# Tuning the Fermi velocity of FeCo (CsCl type) by strain along [001] under uniaxial stress

Goal: a Fermi velocity of 6.637 ×10⁵ m/s for FeCo (CsCl type), within 0.004 ×10⁵ m/s, by choice of strain along [001] under uniaxial stress. The runs are done with r2SCAN in the unnamed plane-wave code. Only the settings -0.8, 0, +0.8 and +1.6 % are available for runs.

A first run at +1.6 % returns 6.726 ×10⁵ m/s.

The first result, taken at an end of the range, was too high. This leaves only one direction open. Running with +0.8 % gives 6.695 ×10⁵ m/s.

A straight line through the last two points hits the target at about -0.70 %. At -0.8 %, the closest available, we obtain 6.636 ×10⁵ m/s.

This meets the target of 6.637 ×10⁵ m/s within the tolerance, and the search stops.